Find the biaxial strain in its plane that brings the minimum direct gap of WMoSe2S2 (single layer) to 1.670 eV within 0.010 eV. Calculations use r2SCAN in VASP. Before these calculations, the structures were relaxed with PBEsol. Restrict the search to -0.8, 0, +0.8 and +1.6 %, since these are the only settings at which runs can be carried out.

At 0 % the result is 1.878 eV. The result is too high. To find the direction a second run is needed: at +1.6 % it gives 1.675 eV. That is close enough to the target, so we stop here.